Dependence of the volume per atom of GaInAsP (Cm) on biaxial strain in the (010) plane

This section finds, by PET-OMat-S calculations in UPET 0.3.1, the biaxial strain in the (010) plane at which the volume per atom of GaInAsP (Cm) comes within 0.05 Å³ of 25.12 Å³. Calculations are available only at -3, -2, -1 and 0 %.

The search begins at -3 % with a result of 24.15 Å³. The result is too low. The next setting, -1 %, was taken on the side indicated by the fact that stretching a crystal usually gives it more volume. It gave 24.81 Å³. A straight line through the last two runs reaches the target at about -0.1 %. The nearest available setting is 0 %, which gives 25.14 Å³. This is within the tolerance of the target, and the search ends.